Finding the share of Ti replaced by Hf that gives TiSi2 (Fddd) a desired lattice parameter b

For TiSi2 (Fddd), we searched for the share of Ti replaced by Hf that brings the lattice parameter b to 8.2474 Å, allowing a deviation of 0.0200 Å, using PET-OMat-S as implemented in UPET. Runs are available at 0, 25, 50, 75 and 100 % and at no other settings.

A first run at 100 % returns 8.6267 Å. Because the first run was already at a limit of the range and came out too high, the remaining choices all fall on one side. 50 % was next in line and produced 8.4700 Å.

The result moved toward the target without reaching it, so the next run goes further, to 25 %. It yields 8.3505 Å. The linear estimate based on the last two runs is about 3 %. Running at 0 %, the nearest setting on offer, gives 8.2428 Å. That result lies within the tolerance, and no further runs were needed. The search took four runs in total.